# Tuning Cd4SeS3 (Cm) to a wanted lattice parameter b by varying the pressure

To find the pressure that brings the lattice parameter b of Cd4SeS3 (Cm) to 4.143 Å (within 0.006 Å), I ran a series of PBE calculations with GPAW. The settings available are 0, 2, 4 and 6 GPa. No other values can be run.

A first calculation at 0 GPa comes out at 4.234 Å.

The value so far is too high. Since pressure usually shortens the lattice parameters, the next setting to try is 4 GPa, and that gives 4.141 Å.

That is within the tolerance, so the search stops here.

For exactly 4.143 Å, interpolation between the runs gives about 3.91 GPa.